We are looking for a crystal among 12 crystals that contain phosphorus whose volume per atom is 13.009 Å³ to within 0.500 Å³. The volume per atom is calculated for one candidate after another, using MACE-MPA-0 in MACE 0.3.16. The mean atomic mass is already known for every candidate and is listed in the table below.

```
candidate   structure  mean atomic mass (u)
TiMnAsP          P3m1                  52.2
LaCuPO         P4/nmm                  62.4
Al3In3AsP5       Pmm2                  54.6
SiGeP2O            Cc                  35.7
ZnSnSbP          Pmm2                  84.2
Al4GaAsP4          Cm                  37.6
Fe3PO7            R3m                  28.2
Zn3Si2GeP6         C2                  42.6
YP2            P6/mmm                  50.3
B2SbP           P-4m2                  43.6
GaTlAsP          Pmm2                  95.0
GaInAsP         I-4m2                  72.6
```

Earlier results for crystals that contain phosphorus show that those with a higher mean atomic mass mostly have a larger volume per atom. We used this to guide our choice of candidates. The calculation for Al3In3AsP5, the first candidate, gives 23.875 Å³. That is too high. The next candidate should have a lower mean atomic mass, so we choose Fe3PO7, with 28.2 u, and obtain 12.339 Å³. A linear estimate from the last two results points to a mean atomic mass of roughly 29.7 u. Among the crystals not yet calculated, SiGeP2O is nearest at 35.7 u, and we obtain 19.630 Å³. At this point the search comes to an end. The rule and the results so far call for a mean atomic mass between 28.2 u and 35.7 u, but every candidate still untried lies outside that range. The closest value obtained was 12.339 Å³, for Fe3PO7.